The question is at which pressure the density of Ta (bcc) reaches 17.20 g/cm³, within 0.02 g/cm³. Calculations with PBEsol in GPAW answer it. Calculations are available only at 0, 1.5, 3 and 4.5 GPa, so the answer must be chosen from these settings.

The first run, at 0 GPa, gives 16.98 g/cm³. Because pressure raises the density, a value that is too low calls for a move to 3 GPa. That setting gives 17.21 g/cm³. With this result inside the tolerance, the search stops. An interpolation between runs gives about 2.87 GPa as the setting for exactly 17.20 g/cm³.